# Target electronic permittivity in crystals that contain rubidium

Goal: find, among 13 crystals that contain rubidium, a crystal whose electronic permittivity is within 0.060 of 2.064. The electronic permittivity of each candidate is calculated separately with PBEsol in VASP.

The table below lists the band gap of every candidate, taken from earlier calculations.

```
candidate                  band gap (eV)
Cs3RbI2Br2 (I4mm)                    3.6
Rb2O (antifluorite)                  1.5
CsRb3O4 (C2)                         1.8
RbAlBr4 (P2_1/c)                     2.7
Rb2SnBrCl5 (I4mm)                    2.1
RbKCd2F6 (Fm-3m)                     3.0
RbAsF6 (R-3)                         5.2
RbMgF3 (cubic perovskite)            7.2
RbZnF3 (cubic perovskite)            3.6
Rb2PtCl6 (Fm-3m)                     1.8
RbAlF4 (P4/mbm)                      7.1
RbAlC2O6 (R-3)                       4.6
Rb2PdBr4 (P4/mmm)                    1.3
```

Earlier results for crystals that contain rubidium show that those with a larger band gap mostly have a lower electronic permittivity. This guides the choice of candidates.

1. First, RbAlC2O6 is calculated. Its electronic permittivity is 2.610.
2. To bring the value down, RbAlF4 is chosen for its larger band gap of 7.1 eV. It yields 2.105.

This crystal meets the target of 2.064, and the search stops here.